The question is which biaxial strain in the (001) plane brings the in-plane stress of Ni2Pt2SiGe3 (Pm) to -3.0 GPa, within 0.6 GPa. Each run uses PBE in CP2K. The search is limited to runs at -3, -1.5, +1.5 and +3 %.

The search starts at -3 % and gets -6.9 GPa. So far the result is too low, and more stretching needs more tensile stress. The search therefore moves to +1.5 %: 2.9 GPa. A straight line through the last two runs reaches the target at about -1.2 %. The nearest available setting, -1.5 %, gives -3.3 GPa. This is within tolerance of the target, -3.0 GPa, and the search ends after three runs.

Run log, in the order the calculations were made:

```
strain (%)  in-plane stress (GPa)
-3                           -6.9
1.5                           2.9
-1.5                         -3.3
```